### Finding the biaxial strain in the (001) plane at which Li6ZnO4 (P4_2/nmc) reaches a target volume per atom

Calculations with rigid-ion Morse in LAMMPS determine at which biaxial strain in the (001) plane the volume per atom of Li6ZnO4 (P4_2/nmc) reaches 9.13 Å³ within 0.01 Å³. The accessible settings are limited to 0, +0.5, +1 and +1.5 %.

The calculation at +0.5 % comes first and gives 9.10 Å³.

+1 % is chosen next because the value is too low and stretching a crystal usually gives it more volume. It gives 9.13 Å³.

This meets the target within tolerance, which ends the search.